Which of the 12 crystals of three elements has a Young's modulus within 10 GPa of 187 GPa? I calculated the candidates in turn with PET-OMat-S, using UPET. Listed here is the mean nearest-neighbour distance of each candidate, as obtained in earlier calculations.

| candidate | mean nearest-neighbour distance (Å) |
|---|---|
| CoNi2Pd (P-6m2) | 2.485 |
| ZrSiC2 (Pm) | 2.003 |
| In4CuAu (I422) | 2.884 |
| Nb5WMo4 (P4/mmm) | 2.801 |
| CoIr3W2 (R-3m) | 2.556 |
| NbInS4 (R-3m) | 2.585 |
| AlCo2Ni (P2_1/m) | 2.438 |
| HfGe5Pb4 (I-4) | 2.730 |
| Co2NiMo2 (I4/mmm) | 2.528 |
| Ti2CrN3 (I4/mmm) | 2.066 |
| Sc5GaN6 (P-6m2) | 2.133 |
| MnWF6 (R-3) | 2.035 |

For crystals of three elements, previous results indicate that the mean nearest-neighbour distance and the Young's modulus tend to move in opposite directions: where the mean nearest-neighbour distance is larger, the Young's modulus is mostly lower. This informs the order of candidates.

1. The first candidate is Nb5WMo4, with a calculated Young's modulus of 155 GPa.
2. Since the result is below the target, I chose a crystal with a smaller mean nearest-neighbour distance, namely HfGe5Pb4 (2.730 Å), which gave 31 GPa.
3. For HfGe5Pb4, the outcome departed from the target instead of approaching it, indicating that the mean nearest-neighbour distance is only a rough guide. Since the result is below the target, I chose a crystal with a smaller mean nearest-neighbour distance, namely AlCo2Ni (2.438 Å), which gave 200 GPa.
4. Draw a straight line through the last two points. It reaches the target at a mean nearest-neighbour distance of roughly 2.460 Å. CoNi2Pd, at 2.485 Å, is the closest match left. It gives 192 GPa.

This is the crystal in question, and the search ends after four runs.